This search looks for the thickness of a film with (110) faces that gives InSb (zinc blende) an electron affinity of 3.86 eV. The tolerance is 0.02 eV. Each run uses PBE in Quantum ESPRESSO. Only 4.7, 9.4, 14.1 and 18.8 Å can be used. Other settings are not available for runs.

The opening run uses 18.8 Å. It yields 4.24 eV. No setting lies past the one used first. That first value was too high. The search can therefore move in one direction only. It moves to 9.4 Å, which gives 3.86 eV. That is close enough to 3.86 eV. No further runs are needed.